# Finding the biaxial strain in the (0001) plane at which TiZnO3 (R-3) reaches a target density

I search for the biaxial strain in the (0001) plane that brings the density of TiZnO3 (R-3) to 5.267 g/cm³ ± 0.010 g/cm³, calculating with r2SCAN in the unnamed code. Runs are available at -1.2, 0, +1.2 and +2.4 % and at no other settings.

The first run, at 0 %, gives 5.199 g/cm³. My current result is too low, and stretching a crystal usually lowers its density. I therefore chose -1.2 % and obtained 5.272 g/cm³. This result lies within the tolerance of the target, and I stop after two runs. Exactly 5.267 g/cm³ would lie at roughly -1.12 %, interpolating between runs.